Among 10 crystals that contain zirconium, we seek one whose density is 6.381 g/cm³ within 0.200 g/cm³, calculating candidates one by one with PBE in the unnamed code.

The table below gives the mean atomic mass of each candidate, which is known in advance.

```
candidate            mean atomic mass (u)
Sr2ZrTiO6 (Fm-3m)                   41.03
ZrTi3TaN5 (I4mm)                    48.58
CaZr2PbO6 (Cmmm)                    52.57
Zr4HfTiN6 (Cm)                      56.27
ZrHfC2 (P4/mmm)                     73.43
ZrHf2Ti4SnO16 (C2)                  42.27
Zr2TaNbSi4 (Pmmm)                   71.08
Ca2ZrTiO6 (Pmm2)                    31.52
ZrTaIr2Si2 (Pmn2_1)                118.80
ZrSn3O8 (I-42m)                     47.95
```

In earlier results for crystals that contain zirconium, the mean atomic masses and densities have mostly risen together, a higher mean atomic mass usually meaning a higher density. The selection follows this pattern.

The first candidate is ZrHfC2, whose density comes out at 9.517 g/cm³. Being too high, the result points towards a lower mean atomic mass. The choice falls on ZrHf2Ti4SnO16 (42.27 u), which gives 6.407 g/cm³. This is the crystal that was looked for, and no further candidates need be examined.